To find the biaxial strain in the (0001) plane at which the effective hole mass of W2Mo2Se7S (P3m1) comes to 1.05 mₑ within 0.01 mₑ, we ran r2SCAN+rVV10 calculations in VASP. Runs were only possible at 0, +0.5, +1 and +1.5 %.

At +0.5 %, the first calculation gave 1.10 mₑ. Because the value was too high and one run gave no direction, we made a second run at 0 %. It came out at 1.15 mₑ. A straight line through the last two runs reached the target at about +1.00 %. The nearest available setting was +1 %, which gave 1.05 mₑ. It lay within the tolerance, and the search stopped there.